For GaAlN2 (R-3m), we want a phonon-limited electron mobility at 300 K of 491.7 cm²/(V s) (within 7.0 cm²/(V s)) and ask which biaxial strain in the (11-20) plane gives it. Calculations with PBEsol in Quantum ESPRESSO 7.5 were used to find out. Mobilities combine HSE06 bands (VASP) with GGA electron–phonon couplings (Quantum ESPRESSO). The runs were limited to -1, 0, +1 and +2 %, so no other settings were available to us.

At 0 %, the result is 544.7 cm²/(V s).
This is too high, and one run cannot tell us which way to go, so we tried +2 % next. It gives 478.5 cm²/(V s).
Since the results at 0 % and +2 % are on either side of the target, the next run is at +1 %, in between. It gives 514.9 cm²/(V s).
Neither +1 % nor +2 % gets within the tolerance of the target, even though 491.7 cm²/(V s) lies between their results and no setting lies between them. The best we have is +2 % at 478.5 cm²/(V s). Interpolating linearly gives an estimate of about +1.6 %.